We searched for the thickness of a hydrogen-capped film with (10-10) faces that brings the electron affinity of Si (P6_3/mmc) to 3.82 eV within 0.01 eV, using PBE in VASP. The possible settings are 6.7, 10, 13.3 and 16.7 Å, and no others.

First result: 3.65 eV, at 6.7 Å.

Since the first run was already at an end of the range and came out too low, all remaining settings lie on one side. 10 Å is next and gives 3.76 eV.

Continuing in the same direction to 13.3 Å gives 3.82 eV, since the last step was not enough.

The result is within tolerance, which ends the search after three runs.